At which pressure does the mean nearest-neighbour distance of Ni2SbAs (P-6m2) reach 2.483 Å, within 0.002 Å? We answer this with MACE-MPA-0 calculations in MACE 0.3.16. Runs are possible only at 0, 2, 4 and 8 GPa, so the answer is limited to these settings.

The search begins at 0 GPa, which gives 2.497 Å. The value so far is too high. Since pressure usually brings the atoms closer together, the next run moves to 2 GPa. It gives 2.484 Å. The result is close enough to 2.483 Å, and no further runs are needed.